Dependence of the volume per atom of YSc2Al2InN6 (C2) on the share of Al replaced by Ga

A search was made for the share of Al replaced by Ga at which the volume per atom of YSc2Al2InN6 (C2) equals 11.32 Å³ to within 0.02 Å³, using MACE-MPA-0 as implemented in MACE 0.3.16. Only the settings 0, 25, 50, 75 and 100 % can be examined, as the runs are restricted to these values.

A first run at 50 % produces 11.54 Å³. To learn how the value responds, a second run at 0 % follows the first, too high, result. It gives 11.32 Å³. This is close enough to the target of 11.32 Å³, and the search ended after two runs.